Calculations with PBE in GPAW were used to find the strain along [001] under uniaxial stress at which InTe (rock salt) has a density of 6.627 g/cm³, within 0.005 g/cm³. Only -3, -2, -1 and 0 % are available as settings for these runs.

The first run, at 0 %, gave 6.551 g/cm³. It is known that stretching a crystal usually lowers its density. With the current value too low, the search was therefore moved to -2 %, where 6.628 g/cm³ was found. This agrees with the target of 6.627 g/cm³ within the tolerance. In total, two runs were made.